Finding the strain along [001] under uniaxial stress that gives Al3Sb2As (Cmcm) a chosen density

Using r2SCAN in VASP, we determine the strain along [001] under uniaxial stress at which Al3Sb2As (Cmcm) attains a density of 5.108 g/cm³, to within 0.005 g/cm³. We compute this quantity only at -2.4, -1.2, 0, +1.2 and +2.4 %.

We start at -2.4 % and obtain 5.160 g/cm³. So far the value is too high. The known trend that stretching a crystal usually lowers its density points toward 0 %, and the run there produces 5.106 g/cm³.

The result meets the tolerance, and no further runs are needed. The runs, interpolated, reach precisely 5.108 g/cm³ at approximately -0.09 %.